Calculations with r2SCAN in VASP are used to find at which biaxial strain in the (100) plane the mean nearest-neighbour distance of Si3Ge3N8 (Imm2) comes to 1.869 Å, within 0.001 Å. The available settings are 0, +0.75, +1.5 and +2.25 %. No other settings can be run.

A first calculation at +0.75 % yields 1.862 Å.
The current result is too low. It is known that stretching a crystal usually moves its atoms apart. This points to +1.5 %, which gives 1.869 Å.
This lies within the tolerance. The search stops here, after two runs.